Among 9 crystals of four elements, we look for a maximum zone-centre phonon frequency without LO shift of 766.85 cm⁻¹, give or take 20.00 cm⁻¹. The candidates are calculated one after another using PET-OMat-S in UPET 0.3.1. Here is the mean nearest-neighbour distance of each candidate, as found in earlier calculations.

\begin{tabular}{lrr}
\hline
candidate & structure & mean nearest-neighbour distance (Å) \\
\hline
LiAuSi2B2 & P-3m1 & 2.2412 \\
MnCdAsCl & R3m & 2.5535 \\
Ga2InSbP2 & I-4m2 & 2.5031 \\
KAg2BN2 & I4/mmm & 1.9908 \\
Ti2CrMo5N8 & P3m1 & 2.1260 \\
Hf2Ti3W3Si8 & Pmm2 & 2.6034 \\
TiCo3Ni3W & Pmm2 & 2.5119 \\
Ti3Ga2Pd3B & Amm2 & 2.4606 \\
Al3Ga3Sb2N4 & Cm & 2.0796 \\
\hline
\end{tabular}

Earlier results for crystals of four elements show that those with a larger mean nearest-neighbour distance mostly have a lower maximum zone-centre phonon frequency without LO shift. We use this to guide the choice.

1. We start with Hf2Ti3W3Si8, whose maximum zone-centre phonon frequency without LO shift comes out as 410.53 cm⁻¹.
2. We need to go up, so we try a smaller mean nearest-neighbour distance: Ti3Ga2Pd3B at 2.4606 Å, which gives 470.10 cm⁻¹.
3. Since the result is below the target, we pick a crystal with a smaller mean nearest-neighbour distance, namely LiAuSi2B2 (2.2412 Å). It gives 757.77 cm⁻¹.

LiAuSi2B2 gives 757.77 cm⁻¹, which meets the target of 766.85 cm⁻¹. We needed three runs to get there.